Finding which of the 8 crystals of space group P4/mbm that contain palladium has a lattice parameter a of 7.814 Å, within 0.008 Å, meant calculating the candidates one after the other, which I did with PBE+U in VASP. The table below lists the mean atomic mass of each candidate, which was already known.

| candidate | mean atomic mass (u) |
|---|---|
| Gd2InPd2 | 128.43 |
| Gd2CdPd2 | 127.95 |
| Gd2Pd2Sn | 129.21 |
| Gd2Pd2Bi | 147.26 |
| BaGd2PdO5 | 70.92 |
| Gd2MgPd2 | 110.33 |
| Gd2Pd2Pb | 146.91 |
| Eu2Pd2Sn | 127.09 |

The choice was guided by earlier results for crystals of space group P4/mbm that contain palladium, where those with a higher mean atomic mass mostly also have a larger lattice parameter a.

For Eu2Pd2Sn, the first one I calculated, the result was 7.637 Å.

Since the result was below the target, I moved to Gd2Pd2Sn, with a higher mean atomic mass of 129.21 u, and got 7.817 Å.

This is therefore the crystal the search was meant to find, reached after two runs.